Zr2Pb4Sb2O13 (Imm2): setting the density by means of the pressure

A search was made for the pressure at which the density of Zr2Pb4Sb2O13 (Imm2) equals 8.41 g/cm³ to within 0.02 g/cm³, using r2SCAN as implemented in VASP. Only the settings 0, 3, 6 and 9 GPa can be examined, as the runs are restricted to these values.

A first run at 0 GPa produces 7.94 g/cm³. Because pressure raises the density, a result that is too low points to the side of the range where 3 GPa lies, and the run at that setting gave 8.11 g/cm³. Drawing a straight line through the last two points suggests a setting of about 8.3 GPa. The calculation at 9 GPa, the nearest possible value, gives 8.40 g/cm³. The result of 8.40 g/cm³ at 9 GPa lies within the tolerance, and the search ends after three runs.